### Searching among films with (100) faces for a target ionisation energy

Using PBE in GPAW, we calculate the ionisation energy of 13 films with (100) faces one by one until a value of 4.82 eV, within 0.08 eV, is found. Prior to these calculations, the structures were relaxed with PBEsol.

The band gap of each candidate is known from earlier calculations and is listed in the following table.

| candidate | crystal structure | film | band gap (eV) |
|---|---|---|---|
| GaInSb2(100) | Pmn2_1 | 8.9 Å | 1.0 |
| SnPb3Te2Se2(100) | C2/m | 21.6 Å | 0.2 |
| Al2GaAs2P(100) | Imm2 | 5.9 Å | 0.3 |
| AlGa2P3(100) | Imm2 | 7.7 Å | 1.3 |
| Cd4HgTe5(100) | Imm2 | 6.9 Å | 1.4 |
| GaIn2P3(100) | I-4m2 | 6.1 Å | 0.4 |
| GaCu2BS4(100) | I-4 | 12.7 Å | 1.2 |
| GaInO3(100) | C2/m | 6.4 Å | 2.0 |
| Ga3SbAs2(100) | I-4m2 | 8.2 Å | 0.7 |
| AlGaInAs3(100) | Imm2 | 6.2 Å | 0.2 |
| MgZnO2(100) | Pmn2_1 | 9.8 Å | 2.2 |
| Na5Br2Cl3(100) | C2/m | 9.1 Å | 4.3 |
| Al4GaP5(100) | I-4 | 8.6 Å | 0.7 |

In films with (100) faces, as earlier results show, those with a larger band gap mostly also have a higher ionisation energy. The search is directed accordingly.

The search begins with Cd4HgTe5(100). Its ionisation energy is 5.11 eV. The result lies above the target. Moving to a smaller band gap, we calculate GaInSb2(100) (band gap 1.0 eV) and find 4.77 eV. This value agrees with the target of 4.82 eV within the tolerance, so this crystal is the one looked for.